Problem: at which biaxial strain in the (0001) plane does the volume per atom of Mg (hcp) reach 23.02 Å³, within 0.08 Å³? I answer this with PBEsol calculations in the unnamed code. Runs are only possible at -3, -1.5, 0, +1.5 and +3 %.

The first run, at 0 %, gives 22.53 Å³.

+3 % is the next setting I try, because the value is too low and stretching a crystal usually gives it more volume. It yields 23.46 Å³.

I draw a straight line through the last two results. It meets the target near +1.6 %, so I run at +1.5 %, the closest setting, and get 23.05 Å³.

I am now within the tolerance of the target and stop after three runs.